Target uniaxial stress for La2ScFeO6 (R-3): search over strain along [0001] under uniaxial stress

The aim is to find the strain along [0001] under uniaxial stress at which the uniaxial stress of La2ScFeO6 (R-3) reaches 5.3 GPa, within 0.6 GPa. This is determined by calculations with PET-OMat-S in UPET. Calculations are available only at the following settings: -3, -1.5, +1.5 and +3 %.

At +1.5 %, the first run yields 3.0 GPa. It is known that more stretching needs more tensile stress. As the value was too low, the search moved to +3 %, and the result was 5.5 GPa. This meets the target within the tolerance. In total, two runs were needed.